Finding the right pressure for a chosen density in BaZrAl2O6 (P2_1/m)

The aim is to find the pressure that gives BaZrAl2O6 (P2_1/m) a density of 4.59 g/cm³, within 0.02 g/cm³. This is worked out with a series of calculations using rev-vdW-DF2 in CP2K. Runs are possible at 0, 1.5, 3 and 6 GPa, and at no other settings.

A first calculation at 6 GPa yields 4.73 g/cm³.

Physics gives a clear hint here, since pressure raises the density. As the value so far is too high, the next step is 3 GPa, which yields 4.59 g/cm³.

This meets the target of 4.59 g/cm³ within the tolerance, so no further runs are needed. In all, the search took two runs.